We look for the share of Te replaced by S that gives VMo3Te8 (Pm) a lattice parameter c of 13.658 Å, within 0.010 Å. Each run is an rVV10 calculation in the unnamed code. Only the settings 0, 37.5, 50, 75 and 100 % can be used for the runs.

We start at 75 %. The result is 12.798 Å. This falls short of the target. One point is not enough to choose a direction. At 37.5 % we get 13.626 Å. Right direction, too small a step. We continue to 0 %. The result is 13.656 Å. That meets the target of 13.658 Å. No more runs are needed.